Finding the biaxial strain in the (0001) plane that sets the density of ZrNbN2 (P-6m2)

The goal is a density of 7.40 g/cm³ for ZrNbN2 (P-6m2), within 0.03 g/cm³. We vary the biaxial strain in the (0001) plane and calculate with PBE in the unnamed plane-wave code. Calculations are available only at -3, -1.5, 0, +1.5 and +3 %.

The first run, at -1.5 %, gives 7.92 g/cm³. So far the value is too high. The next setting is 0 %, chosen because stretching a crystal usually lowers its density. It gives 7.75 g/cm³.

The last two runs suggest, by a straight line, about +3.1 %. The closest setting we can use is +3 %. It yields 7.42 g/cm³. The result lies within the tolerance. The search ends after three runs.